This search looks for the share of F replaced by H that gives LiF (rock salt) a density of 1.39 g/cm³. The tolerance is 0.10 g/cm³. Each run uses PET-OMAD-S in UPET. Settings are fixed in advance. They are 0, 33.3, 50, 83.3 and 100 %, and runs are possible at these only.

A first calculation at 0 % gives 2.69 g/cm³. Run one sat at the edge of the available settings. It came out too high. The remaining candidates all lie on one side. Next is 33.3 %. Its value is 2.06 g/cm³. The last two runs suggest, on a straight line, a setting of about 69 %. The nearest available one is 83.3 %. At 83.3 %, the value is 1.15 g/cm³. The target falls between the values at 33.3 % and 83.3 %. The next run goes in between, at 50 %. The result is 1.75 g/cm³. No setting meets the target. Its value, 1.39 g/cm³, falls between the results for 50 % and 83.3 %. These two settings are neighbours. Both miss by more than the tolerance. 83.3 % comes closest, with 1.15 g/cm³. Linear interpolation puts the target at about 70 %.